# Finding a target band gap among crystals that contain germanium

We have 14 crystals that contain germanium. We want one whose band gap is 1.235 eV, give or take 0.100 eV. The band gap comes from PBEsol calculations in GPAW 26.7.0, one crystal after another. These calculations start from structures relaxed with PBE.

Known in advance: the mean atomic mass of each candidate. Here it is:

| candidate | mean atomic mass (u) |
|---|---|
| TiGeO4 (F-43m) | 30.7 |
| NiGe (Pnma) | 65.7 |
| Ti2GeO6 (C222) | 29.4 |
| GePbO4 (I4_1md) | 57.3 |
| Co2SiGe (P2_1) | 54.6 |
| Sc2ZrGeO7 (Cmc2_1) | 33.3 |
| SiGe (P3m1) | 50.4 |
| SiGe (wurtzite) | 50.4 |
| InGeBiSe4 (I-4m2) | 101.8 |
| TiTaSiGe (Pmmn) | 82.4 |
| Mg2TiGeO6 (R3) | 26.5 |
| ZrGeO4 (P2_12_12) | 38.0 |
| NbTlGe2 (P6_3mc) | 110.6 |
| HfGe3O8 (Immm) | 43.7 |

Among crystals that contain germanium, earlier results link mean atomic mass and band gap: those with a higher mean atomic mass mostly have a smaller band gap. This helps us pick. For Co2SiGe, the first candidate, the band gap is 0.000 eV. Below the target. Next candidate: TiGeO4, with a lower mean atomic mass of 30.7 u. Result: 4.255 eV. Since the result is too high, we choose a crystal with a higher mean atomic mass. This is SiGe (P3m1), at 50.4 u. Its result is 0.375 eV. A straight line through the last two results puts the target at a mean atomic mass of about 46.0 u. Of the remaining candidates, HfGe3O8 comes nearest (43.7 u). It gives 1.272 eV. The result is within the tolerance of the target. We have found the crystal.